Picking a crystal by its volume per atom from crystals that contain sulfur

We look for a volume per atom of 25.1 Å³, within 0.4 Å³, among 14 crystals that contain sulfur, calculating one candidate at a time with PBEsol in GPAW. Each candidate's mean atomic mass is already available:

```
candidate	structure	mean atomic mass (u)
AlTlSeS	R3m	86
SrScCuS3	Cmcm	49
Cd4TeSe2S	Pm	96
Sn2SeS	Pmm2	87
NiS	zinc blende	45
Ga2S3	Imm2	47
Ge2SeS	Pmc2_1	64
CaTiSb2S6	R3	52
CoAsS	Pca2_1	55
TiMoS4	Cmmm	45
SnS	WC type	75
Ag2H2SO	Pm	44
ScS	rock salt	39
Ga2S3	Cc	47
```

In earlier results for crystals that contain sulfur, the volume per atom mostly rises with the mean atomic mass, so a higher mean atomic mass points to a larger volume per atom. This guides our choice. We start with SnS. Its volume per atom comes out as 23.1 Å³. Since the value is too low, the next candidate has a higher mean atomic mass: AlTlSeS with 86 u, giving 21.7 Å³. The rule of thumb fails for AlTlSeS: its result moved away from the target. The mean atomic mass is not the whole story, so we go on. Since the value is too low, the next candidate has a higher mean atomic mass: Cd4TeSe2S with 96 u, giving 28.5 Å³. A linear estimate from the last two results points to a mean atomic mass near 91 u. The closest remaining candidate is Sn2SeS, at 87 u, which gives 25.1 Å³. This crystal meets the target within the tolerance, and the search ends after four runs.